Calculations with VASP at the PBE level are employed to determine the biaxial strain in the (001) plane at which the mean nearest-neighbour distance of HfTiCN (P4/mmm) equals 2.1964 Å within 0.0010 Å. Only the settings -1, 0, +1 and +2 % are accessible to the calculations, which restricts the comparison to these points.

The search begins at 0 %, where the result is 2.2047 Å. The result exceeds the target, but one run alone does not reveal which way to move, so a further calculation at +2 % follows and gives 2.1880 Å. Drawing a straight line through the last two points suggests roughly +1.0 %, so the run is made at the nearest setting, +1 %, which yields 2.1963 Å. With 2.1963 Å at +1 %, the target of 2.1964 Å is met after three runs.

The following table gathers all of the runs just described, kept in their original sequence.

```
strain (%)  mean nearest-neighbour distance (Å)
0                                        2.2047
2                                        2.1880
1                                        2.1963
```